Calculations with mBEEF in VASP are carried out at several settings of strain along [11-20] under uniaxial stress in order to determine where the band gap of InSe (P-6m2) reaches 0.878 eV, within 0.010 eV. The atomic positions and cell parameters were fixed at the result of a preceding relaxation with HSE06+D3. Runs can be carried out at 0, +1.2, +2.4 and +3.6 % only.

Starting at +2.4 %, the value obtained is 0.789 eV. This is too low. Since a single run does not show in which direction to move, a second run is made at +3.6 %, giving 0.704 eV. From the last two points, a linear estimate puts the target at roughly +1.1 %. Using +1.2 %, the nearest available setting, the calculation gives 0.878 eV. This value agrees with the target of 0.878 eV within the tolerance, so no further run is required.